Matching a wanted maximum zone-centre phonon frequency without LO shift within a set of crystals that contain selenium

The task is to find, among 13 crystals that contain selenium, one whose maximum zone-centre phonon frequency without LO shift is 296.48 cm⁻¹, within 6.00 cm⁻¹. Candidates are calculated one after another with PET-MAD-S 1.6+D3(BJ) in UPET.

We start from the mean nearest-neighbour distance of each candidate, known from earlier calculations:

| candidate | structure | mean nearest-neighbour distance (Å) |
|---|---|---|
| ZrPtSe2S2 | Pm | 2.479 |
| ZnPbSe2 | P3m1 | 2.575 |
| ZnHgSeS | R3m | 2.444 |
| InBi3Se3S3 | R3m | 2.778 |
| Ga4Te2SeS | P3m1 | 2.482 |
| Hg4Te2SeS | Amm2 | 2.661 |
| Sn3SeS5 | P3m1 | 2.589 |
| Ga2Se5 | C2/m | 2.417 |
| ZrHf2Se3S3 | P3m1 | 2.605 |
| AlGaSe3 | Cm | 2.422 |
| GaIn3Se4 | P3m1 | 2.601 |
| Sb2Te2Se | Cm | 2.932 |
| W2TeSe3 | C2/m | 2.555 |

Earlier results for crystals that contain selenium point to a trend. A larger mean nearest-neighbour distance mostly comes with a lower maximum zone-centre phonon frequency without LO shift, so we pick candidates accordingly.

First up is Hg4Te2SeS, which gives 231.44 cm⁻¹.

The result is below the target, which points to a crystal with a smaller mean nearest-neighbour distance. For ZrPtSe2S2, with a mean nearest-neighbour distance of 2.479 Å, the value obtained is 350.92 cm⁻¹.

A linear estimate based on the last two results gives a mean nearest-neighbour distance of about 2.562 Å. The closest remaining candidate, W2TeSe3 with 2.555 Å, gives 296.20 cm⁻¹.

The result is close enough to 296.48 cm⁻¹, so we have found the crystal we were after.